We search 10 crystals that contain tantalum for a density of 15.28 g/cm³, with a tolerance of 0.30 g/cm³. Candidates are calculated one by one using SevenNet-0 in SevenNet.

The mean atomic mass needs no new calculation. Its values for all candidates are:

```
candidate           mean atomic mass (u)
Ta2VCN2 (P3m1)                        75
TaWN2 (P-3m1)                         98
TaAg3 (Cu3Au type)                   126
TiTaVN3 (P-6)                         54
Hf5TaN6 (Amm2)                        96
LuTaO4 (Pmn2_1)                       70
Y2TaAs3O (Immm)                       86
HfTaC2 (P-3m1)                        96
Ba2LaTaO6 (R-3)                       69
Li4YTaO6 (C2)                         33
```

For crystals that contain tantalum, earlier results link a higher mean atomic mass to a higher density in most cases. The choice of candidates follows this rule.

First we calculate Hf5TaN6: the density is 13.89 g/cm³. We need a higher value and therefore a higher mean atomic mass. The next candidate, TaWN2 (98 u), yields 15.47 g/cm³. The result matches the target of 15.28 g/cm³, so this is the crystal sought. The search ends after two runs.